For CoPd (P-3m1), the biaxial strain in the (0001) plane is varied until the volume per atom lies within 0.02 Å³ of 12.88 Å³. The volume per atom at each setting is calculated with MEAM in LAMMPS 22 Jul 2025. Runs are available only at -3, -2, -1 and 0 %.

At 0 %, the starting point, the result is 13.04 Å³.

The current value is too high, and stretching a crystal usually gives it more volume. This points to -2 % as the next setting. It gives 12.74 Å³.

From the last two runs, a straight line places the target at roughly -1.1 %, so the nearest available setting, -1 %, is run next and gives 12.89 Å³.

This is within the tolerance, and the search ends.